Screening of sheets that contain sulfur by effective electron mass

Among 8 sheets that contain sulfur, a crystal with an effective electron mass of 0.533 mₑ, within 0.010 mₑ, is sought. Calculations with r2SCAN+rVV10 in VASP are carried out for one candidate after another. Relaxation of the crystal structures had been carried out with PBE+D3(BJ) in advance.

Listed below, for each candidate, is the minimum direct gap as obtained in earlier calculations.

| candidate | form | minimum direct gap (eV) |
|---|---|---|
| Hf2SeS3 | single layer | 1.2 |
| Ga2InSe2S | 2 layers | 1.9 |
| MoS2 | single layer | 1.9 |
| PtSnSe3S | 2 layers | 1.2 |
| WS2 | single layer | 2.1 |
| MoSeS | single layer | 1.8 |
| GaInS2 | single layer | 2.5 |
| Hf2SnS6 | 2 layers | 1.9 |

In the earlier results for sheets that contain sulfur, the effective electron mass was mostly smaller for crystals whose minimum direct gap is larger. This trend guided the order in which candidates were examined.

For the first candidate, WS2, a value of 0.314 mₑ is found.

A crystal with a smaller minimum direct gap is required, as the last value is too low. MoSeS, whose minimum direct gap is 1.8 eV, yields 0.528 mₑ.

The target 0.533 mₑ is thereby met, so this crystal was taken as the one looked for.